## A target minimum direct gap among crystals of space group I4mm

We look for a crystal among 9 crystals of space group I4mm whose minimum direct gap is 1.339 eV, to within 0.030 eV. Candidates are calculated one by one with revPBE in SIESTA.

The volume per atom of each candidate is known from earlier calculations and is listed below.

| candidate | volume per atom (Å³) |
|---|---|
| YScGaN3 | 12.697 |
| YScInN3 | 13.507 |
| HfMoO5 | 19.762 |
| YScAlN3 | 12.197 |
| ZrWO5 | 20.164 |
| HfWO5 | 19.876 |
| TiWO5 | 17.996 |
| WSnO5 | 19.674 |
| TaNbO5 | 19.368 |

Among crystals of space group I4mm, a larger volume per atom has mostly gone with a larger minimum direct gap in earlier results. We use this to pick the next candidate.

First we calculate TiWO5, which gives 0.668 eV. The value lies below the target. The next candidate, ZrWO5, has a larger volume per atom of 20.164 Å³ and yields 1.322 eV. So this is the crystal that was looked for, and no further candidates need to be checked.